## Search for a target band gap in a set of crystals that contain gallium

Which of 10 crystals that contain gallium has a band gap of 1.236 eV, within 0.070 eV? The band gap is calculated for one candidate at a time with revTPSS in VASP 6.6.1. All calculations start from geometries previously relaxed with PBEsol. The mean atomic mass of each candidate is already known and is listed below.

```
candidate                mean atomic mass (u)
Ga2O3 (R-3c)                            37.49
YAlGa2N4 (P3m1)                         38.92
AlGa2SbP2 (I-4m2)                       58.36
AlGaIn2As4 (Pm)                         78.25
AlGaIn4P6 (P3m1)                        61.82
La2Al3Ga3Pd2Pt2 (P-3m1)                 97.58
Ga2InAsP2 (Imm2)                        65.19
Y3AlGa3InN8 (C222)                      45.61
AlGa2P3 (Cm)                            43.23
Ce2GaSb4As (I4mm)                      113.99
```

Earlier results for crystals that contain gallium show that those with a higher mean atomic mass mostly have a smaller band gap. This relation guides the choice of the next candidate.

For the first candidate, YAlGa2N4, the band gap comes out as 1.838 eV. The value lies above the target. Moving to a higher mean atomic mass, the next choice is AlGa2SbP2 (mean atomic mass: 58.36 u), with the result 0.589 eV. A straight line through the last two results puts the target at a mean atomic mass of about 48.29 u. Of the remaining candidates, Y3AlGa3InN8 comes closest (45.61 u), and it gives 1.760 eV. Result: no crystal found. Judging by the results so far and the rule that guided the search, the mean atomic mass of the sought crystal is expected to lie between 45.61 u and 58.36 u. No untried candidate lies in this interval. The closest result was 1.760 eV, for Y3AlGa3InN8.